# Following the volume per atom of TaNbP2 (Imm2) as the biaxial strain in the (001) plane changes, up to the target value

Using PBE in VASP, we look for the biaxial strain in the (001) plane that brings the volume per atom of TaNbP2 (Imm2) to 15.6 Å³, within 0.1 Å³. Keep in mind, though, that runs are possible at -2, -1, 0, +1 and +2 % and nowhere in between.

We start at +1 %, which gives 16.1 Å³.
The value so far is too high, and since stretching a crystal usually gives it more volume, the next setting to try is 0 %, which gives 15.9 Å³.
That moved the right way but not far enough, so we go further, to -1 %, and get 15.8 Å³.
The linear estimate from the last two runs is about -3.0 %. We take -2 %, as close as we can get, which gives 15.6 Å³.
At -2 % the result is 15.6 Å³, close enough to 15.6 Å³, and the search ends after four runs.